A search over the thickness of a film with (001) faces for a given work function of Ti2N (rutile)

For Ti2N (rutile), the question was which thickness of a film with (001) faces would bring the work function to 2.643 eV, within 0.002 eV. Runs with PBEsol in SIESTA 5.4.2 were made to settle it. Before these calculations, the crystal structures had been relaxed with PBE. Only 4.6, 6.1, 7.6 and 9.1 Å were open to calculation, so the answer had to be chosen from among these values.

A first run was made at 9.1 Å. It gave 2.627 eV. With the first run at the end of the available range and its result too low, every remaining candidate lay on one side. We took 6.1 Å next and obtained 2.649 eV. The runs at 6.1 Å and 9.1 Å fell on either side of the target. A run at 7.6 Å, between them, gave 2.643 eV. This was within the tolerance of the target, and the search ended after three runs.